## Finding the pressure that gives In8Te6SeS (Cmm2) a wanted density

Question: at what pressure is the density of In8Te6SeS (Cmm2) equal to 6.17 g/cm³, within 0.04 g/cm³? Method: PET-MAD-S 1.6 calculations with UPET 0.3.1. Keep in mind that runs can be done at 0, 1, 2 and 3 GPa and nowhere in between.

The first run, at 0 GPa, gives 5.86 g/cm³. So far the result is too low. We know that pressure raises the density, so we move to 2 GPa and get 6.40 g/cm³. A straight line through the last two runs reaches the target at about 1.1 GPa. The nearest available setting is 1 GPa, which gives 6.15 g/cm³. That is close enough to the target of 6.17 g/cm³, and we are done after three runs.